## Searching manganese vacancies for one with a wanted defect formation energy

Finding which of the 9 manganese vacancies has a defect formation energy of 2.89 eV, within 0.05 eV, meant calculating the candidates one after the other, which I did with PBE in VASP.

Earlier calculations give the outward shift of the neighbours for every candidate, and I have collected these in the following table.

```
candidate,crystal structure,defect,mean outward shift of neighbours (Å)
VMnB4,Pmmm,"Mn vacancy, cell of 23 atoms",0.0
CaMn2O4,C2/c,"Mn vacancy (site 1 of 2), cell of 27 atoms",0.4
Mn2CoCuSb2,R3m,"Mn vacancy (4-fold site), cell of 23 atoms",0.0
MnNi,CsCl type,"Mn vacancy, cell of 31 atoms",0.0
Mg2Mn2N,P4/mmm,"Mn vacancy (10-fold site), cell of 29 atoms",0.0
MnZn3,Cu3Au type,"Mn vacancy, cell of 31 atoms",0.0
MnInNi2,Heusler,"Mn vacancy, cell of 31 atoms",0.0
MnS,R-3m,"Mn vacancy, cell of 27 atoms",0.1
MnAlAu2,Heusler,"Mn vacancy, cell of 31 atoms",-0.1
```

Since earlier results for manganese vacancies show that a larger outward shift of the neighbours mostly comes with a higher defect formation energy, I let this guide the choice.

I started with the Mn vacancy in MnS, whose defect formation energy came out at 1.02 eV. To bring the value up, the next candidate needed a larger outward shift of the neighbours, so I took the Mn vacancy in CaMn2O4 (0.4 Å), which gave 2.90 eV. This is therefore the crystal the search was meant to find, reached after two runs.